The question is which of 11 crystals of space group P-3m1 has a Young's modulus of 307.4 GPa, within 20.0 GPa. The Young's modulus is calculated for one candidate at a time with PET-MAD-S 1.6 in UPET 0.3.1.

Values of volume per atom known from earlier calculations are listed below for each candidate:

| candidate | volume per atom (Å³) |
|---|---|
| V3WP4 | 13.545 |
| Ag3Bi2AsSe6 | 23.729 |
| Ru3WN4 | 10.217 |
| NbMo3N4 | 10.211 |
| Sc2InN3 | 11.695 |
| Cd2PbSe3 | 24.968 |
| Lu2ScTl9 | 25.330 |
| Ta5NbC6 | 11.135 |
| Ge3SeS2 | 20.735 |
| TaNbN2 | 10.650 |
| BaCd2As2 | 27.685 |

Previous results on crystals of space group P-3m1 were used as a guide. For these, a larger volume per atom has mostly been accompanied by a lower Young's modulus.

The search begins with Ta5NbC6. Its Young's modulus comes out as 346.4 GPa. This is too high, so a crystal with a larger volume per atom is taken next: Sc2InN3, with a volume per atom of 11.695 Å³. It gives 316.9 GPa. This is therefore the crystal that was being looked for, with the target of 307.4 GPa met within tolerance.